A value of the share of Pb replaced by Sr is sought for which SnPbO2 (single layer) has a lattice parameter a of 3.9487 Å, within 0.0200 Å. The lattice parameter a is calculated with PBE using VASP. Only the settings 0, 33.3, 66.7 and 100 % can be used for runs.

The initial run is carried out at 33.3 % and gives 4.0119 Å. As the result is too high and a single run does not indicate the direction, a second calculation is performed at 0 %, yielding 3.9414 Å. With this result inside the tolerance, the search is complete after two runs.